We seek the biaxial strain in the (0001) plane for which the calculated in-plane stress of GaAs (wurtzite) equals -5.83 GPa within 0.50 GPa. All runs use PBEsol+D3 in GPAW 26.7.0. Calculations are available only at the following settings: -3, -1.5, +1.5 and +3 %.

At +3 %, the starting point, the result is 4.56 GPa. Result so far: too high. Physical basis for the next step: more stretching needs more tensile stress. Next setting: -1.5 %, giving -2.70 GPa. A straight line through the last two runs reaches the target at about -3.4 %. The nearest available setting is -3 %, which gives -5.69 GPa. This meets the target of -5.83 GPa within the tolerance. The search is complete.